**A crystal with a given change in volume per atom among point defects in crystals that contain selenium**

Calculations with PET-OMat-S+D3(BJ) in UPET 0.3.1 are run on 9 point defects in crystals that contain selenium, one after the other, until one has a change in volume per atom of -0.96 % within 0.10 %. For each candidate, the distance to the site's neighbours from earlier calculations is shown in the table.

```
candidate   crystal structure                      defect  mean distance to neighbours (Å)
ZrHf2Se6                 C2/m  Te-doped, cell of 54 atoms                           2.8638
Sn2SeS3                  P3m1  Al-doped, cell of 24 atoms                           2.4788
Al4Se3S                  P3m1  Si-doped, cell of 32 atoms                           2.4064
Mo4Se3S5                   Cm                    12.5% Sc                           2.5228
TiSnSeS3                 P3m1                    16.7% Bi                           3.0566
W2Mo2TeSe7                 Cm  Bi-doped, cell of 48 atoms                           2.8620
In2SeS                  P-6m2   N-doped, cell of 32 atoms                           2.1532
InBi3Se3S3                 Cm  Cl-doped, cell of 30 atoms                           3.1269
MgCd4Te4Se                 Cm                      25% Sb                           2.8206
```

Among point defects in crystals that contain selenium, earlier results link a larger distance to the site's neighbours to a larger change in volume per atom in most cases. We use this to choose.

A first calculation on MgCd4Te4Se with 25% Sb gives -0.70 %. The result exceeds the target. We move to Mo4Se3S5 with 12.5% Sc, with a smaller distance to the site's neighbours of 2.5228 Å, and get 1.05 %. The result for Mo4Se3S5 with 12.5% Sc moved away from the target, against the rule of thumb. The distance to the site's neighbours is not all that counts. The search continues. To bring the value down, a crystal with a smaller distance to the site's neighbours is chosen. This is N-doped In2SeS (2.1532 Å), which gives -2.21 %. Drawing a straight line through the last two results gives a distance to the site's neighbours near 2.2949 Å. Next is Si-doped Al4Se3S, with 2.4064 Å. It gives -0.92 %. This is the crystal sought. The search ends after four runs.